# Number of layers and the band gap of BN (Fmm2)

For BN (Fmm2), the question was at which number of layers its band gap would equal 3.75 eV, within 0.05 eV. It was answered with optB88-vdW calculations run in CP2K. Only 1, 2, 3 and 5 layers were available as settings for the runs.

At 2 layers, the first result was 4.24 eV. The value exceeded the target, and one run alone gave no direction. A run at 1 layer followed and gave 4.78 eV. The last step went the wrong way, so the next run was at 3 layers, on the other side. It gave 3.97 eV. The direction was right, but the target was not yet reached, so 5 layers came next and gave 3.74 eV. The result matched the target of 3.75 eV within the tolerance, and no further runs were made.

All runs described above are listed below in the order in which they were carried out.

| layers | band gap (eV) |
|---|---|
| 2 | 4.24 |
| 1 | 4.78 |
| 3 | 3.97 |
| 5 | 3.74 |